We search 13 crystals of space group I-4m2 for an elastic constant C44 of 22.12 GPa, within 4.00 GPa, with one PET-OMat-S calculation in UPET per candidate.

From earlier calculations, the candidates have the following mean nearest-neighbour distances.

```
candidate   mean nearest-neighbour distance (Å)
AlIn2Sb3                                 2.7916
MnFePd2                                  2.6798
Al2InSbP2                                2.4951
Al2GaP3                                  2.3833
Ni2AuPd                                  2.6582
Hf4CN2                                   2.2430
SrEuGe4                                  2.7562
TiCoNiSi2                                2.3540
Ti2Mo2CN                                 2.0224
Si5Ge2C3                                 2.0642
GaB2PN2                                  1.7850
Be4CdSe3S2                               2.2344
Hg5TeSe4                                 2.7382
```

The choice uses the trend found earlier for crystals of space group I-4m2: a larger mean nearest-neighbour distance mostly comes with a lower elastic constant C44.

SrEuGe4 comes first and gives 10.10 GPa. Being too low, the result calls for a smaller mean nearest-neighbour distance. Ni2AuPd, with 2.6582 Å, gives 62.22 GPa. Linearly, the last two results point to a mean nearest-neighbour distance of about 2.7336 Å. Among the remaining candidates, Hg5TeSe4 (2.7382 Å) is closest. It gives 21.24 GPa. It is thus the crystal sought, identified after three runs.